To identify which of 9 crystals that contain gold had a formation energy of −0.83 eV/atom within 0.03 eV/atom, the candidates were calculated individually with PBE+D3(BJ) in Quantum ESPRESSO 7.5.

For all candidates, the mean atomic mass was available beforehand. The values are listed below.

| candidate | mean atomic mass (u) |
|---|---|
| AuBiSe2 (P3m1) | 141.0 |
| GaAuTeSe (R3m) | 118.3 |
| InAuCl4 (R-3m) | 75.6 |
| CdAu (NiAs type) | 154.7 |
| Li3AuH4O4 (Cm) | 23.8 |
| GaAuSeS (Cm) | 94.4 |
| Zn2Au2O5 (P-3m1) | 67.2 |
| AuBiH4O4 (P2/m) | 47.4 |
| In2AuBi2 (I4mm) | 168.9 |

The choice of candidates was guided by earlier results for crystals that contain gold, in which the formation energy was mostly higher where the mean atomic mass was higher.

The first candidate was GaAuSeS, whose formation energy came out as −0.12 eV/atom. Being too high, the result led to the choice of Li3AuH4O4, a crystal with a lower mean atomic mass of 23.8 u, which yielded −1.28 eV/atom. By a linear estimate from the two latest results, the target corresponds to a mean atomic mass of about 51.2 u. The closest remaining candidate, AuBiH4O4 at 47.4 u, yielded −0.83 eV/atom. This crystal satisfied the requirement of −0.83 eV/atom, and the search closed after three runs.